The task is to find, among 11 crystals that contain germanium, a crystal whose volume per atom is 20.36 Å³. A deviation of 0.30 Å³ is allowed. The calculations use MACE-MPA-0 in MACE, one crystal after another.

The mean atomic mass is known in advance for each crystal. Here are the values.

| candidate | mean atomic mass (u) |
|---|---|
| Mg2ZnGeO4 (Amm2) | 31.33 |
| ZnGeSn2O4 (Cm) | 54.93 |
| Ge2Sb2Te3Se2 (Cm) | 103.28 |
| Zn2Cd2GeSnO8 (Pmm2) | 48.21 |
| TiNiGe (Pnma) | 59.73 |
| Zn4SiGeSn2O12 (R3) | 39.58 |
| NiPdGe2 (P2_1/m) | 77.59 |
| SrPd2Ge2 (I4/mmm) | 89.14 |
| Li4Hg2SiGeO8 (Pm) | 41.10 |
| InNi2Ge (Heusler) | 76.21 |
| HfTiSiGe (Pm) | 81.77 |

Earlier results for crystals that contain germanium show that those with a higher mean atomic mass mostly have a larger volume per atom. We use this to choose the next candidate.

1. Start with TiNiGe. Its volume per atom is 14.12 Å³.
2. This is too low. So we pick a crystal with a higher mean atomic mass: SrPd2Ge2, with 89.14 u. It gives 20.37 Å³.

The search ends here, since this crystal is the one we looked for.